### A survey of crystals of four elements for a chosen formation energy

The question here is which of 12 crystals of four elements has a formation energy of -0.448 eV/atom, within 0.100 eV/atom, with the formation energy calculated for one candidate at a time at the MACE-MPA-0+D3(BJ) level in MACE. Earlier calculations provide the mean nearest-neighbour distance for every candidate, as summarised below.

```
candidate   structure  mean nearest-neighbour distance (Å)
GaIn3As2P2      P-4m2                                 2.53
Sc2GaInO6       P-6m2                                 2.04
KLiBi2O6          R32                                 2.16
ScGaCu2O4       P-3m1                                 1.91
SrZr2PbO6        P4mm                                 2.17
ZnAl2SnO6       P-3m1                                 1.90
Hf2TiGeO8          P1                                 1.89
ScNbBr2N2        Pmm2                                 2.27
ScNbGe2O8       I-4m2                                 1.81
CdHgSeS          P3m1                                 2.59
Sr2InSbO6      P4/mmm                                 2.16
MgAgPO4          Cmcm                                 1.73
```

Since earlier results for crystals of four elements show that those with a larger mean nearest-neighbour distance mostly have a higher formation energy, the mean nearest-neighbour distance of each candidate offered a guide to where its formation energy would lie. Beginning with Hf2TiGeO8, one obtains a formation energy of -3.147 eV/atom. Because the last value is too low, CdHgSeS is chosen next for its larger mean nearest-neighbour distance of 2.59 Å, yielding -0.415 eV/atom. The crystal thus satisfies the requirement, and the search concluded after two runs.